We seek, among 12 crystals of two elements, a crystal with a minimum direct gap of 2.098 eV. A deviation of 0.200 eV is accepted. Each candidate is calculated separately with mBJ, using VASP. A prior relaxation with r2SCAN provided the crystal structures.

The mean atomic mass requires no new calculation. The table shows it for every candidate.

<table>
<tr><th>candidate</th><th>mean atomic mass (u)</th></tr>
<tr><td>SiO2 (I-42d)</td><td>20</td></tr>
<tr><td>In2O3 (Pbcn)</td><td>56</td></tr>
<tr><td>PbTe (NiAs type)</td><td>167</td></tr>
<tr><td>SnS (Cmcm)</td><td>75</td></tr>
<tr><td>ZrO2 (P2_1/c)</td><td>41</td></tr>
<tr><td>CdSe (zinc blende)</td><td>96</td></tr>
<tr><td>CeO2 (fluorite)</td><td>57</td></tr>
<tr><td>Ag2Te (Cmcm)</td><td>114</td></tr>
<tr><td>PbS (rock salt)</td><td>120</td></tr>
<tr><td>Zn3As2 (P4_2/nmc)</td><td>69</td></tr>
<tr><td>SiC (P3m1)</td><td>20</td></tr>
<tr><td>GaSb (zinc blende)</td><td>96</td></tr>
</table>

Earlier results suggest a rule that holds for crystals of two elements. Where the mean atomic mass is higher, the minimum direct gap is mostly smaller. We follow this rule in choosing candidates.

1. The starting candidate is ZrO2. The value obtained is 4.663 eV.
2. The result lies above the target. We therefore turn to a crystal with a higher mean atomic mass: CdSe, at 96 u. Its value is 1.906 eV.

With this result the target is met. The search ends here.